This search looks for the pressure that brings the lattice parameter b of ZrTiSi2 (Pmmn) to 7.3934 Å, with a tolerance of 0.0080 Å, using PBEsol calculations run in GPAW. The available settings for this search are 0, 4, 8 and 12 GPa, so the answer has to be taken from these alone.

We begin at 0 GPa, which yields 7.4517 Å.

With the value too high, the choice of the next setting follows from the fact that pressure usually shortens the lattice parameters. Accordingly, 4 GPa is tried next, and it yields 7.3907 Å. This lies within the tolerance, which completes the search.